### Which of the crystals of two elements reaches the target band gap

The target is a band gap of 1.296 eV, within 0.200 eV, among 12 crystals of two elements. We evaluate the candidates singly with revPBE+D3(BJ) in GPAW. A relaxation with PBEsol precedes these calculations and fixes the structures. We start from the mean atomic mass, which the table gives for each candidate.

| candidate | structure | mean atomic mass (u) |
|---|---|---|
| BAs | wurtzite | 42.9 |
| Ba2Sb | I4/mmm | 132.1 |
| InN | zinc blende | 64.4 |
| BN | wurtzite | 12.4 |
| Al2O3 | R-3c | 20.4 |
| AlAg | WC type | 67.4 |
| BP | wurtzite | 20.9 |
| Ca2Sb | I4/mmm | 67.3 |
| Ge3N4 | P6_3/m | 39.1 |
| Mg2Sb | I4/mmm | 56.8 |
| ZnP4 | P4_12_12 | 37.9 |
| GaSb | wurtzite | 95.7 |

Earlier work on crystals of two elements shows the band gap mostly falling as the mean atomic mass rises, so candidates with a higher mean atomic mass are expected to have a smaller band gap.

Our first calculation, on Ca2Sb, returns 0.000 eV.

Too low. The next candidate, BAs, has a lower mean atomic mass (42.9 u) and yields 1.259 eV.

The search therefore ends with this crystal after two runs.